# Screening of crystals of space group P-3m1 for a set minimum direct gap

Among 10 crystals of space group P-3m1, a crystal with a minimum direct gap of 0.818 eV, within 0.020 eV, is sought. Each minimum direct gap comes from an r2SCAN calculation in the unnamed plane-wave code, done one candidate after another. Relaxation of the structures had been done with rVV10 in advance. Below, the known mean atomic mass is given for each candidate.

| candidate | mean atomic mass (u) |
|---|---|
| ZrSn3Se8 | 89.93 |
| In2Ge2O5 | 50.54 |
| Y2Ge2Te5 | 106.79 |
| Lu2Ge2O5 | 63.91 |
| GeBi2Sb2Te7 | 135.61 |
| Y2Ge2O5 | 44.79 |
| Hf3Se2S4 | 91.29 |
| Sc2Ge2Te5 | 97.02 |
| Pt3Se2S4 | 96.82 |
| Ga2Ge2O5 | 40.52 |

The choice is guided by earlier results for crystals of space group P-3m1: those with a higher mean atomic mass mostly have a smaller minimum direct gap.

Ga2Ge2O5 is the first candidate. Its minimum direct gap is 1.106 eV. Since the result is too high, Lu2Ge2O5 is chosen for its higher mean atomic mass (63.91 u). It gives 1.097 eV. ZrSn3Se8 follows, as its mean atomic mass of 89.93 u is higher and the last result was too high. The result is 1.054 eV. Too high. Next comes Sc2Ge2Te5, whose mean atomic mass is higher at 97.02 u, and it gives 0.824 eV. This is within the tolerance of the target, so this crystal is the one sought.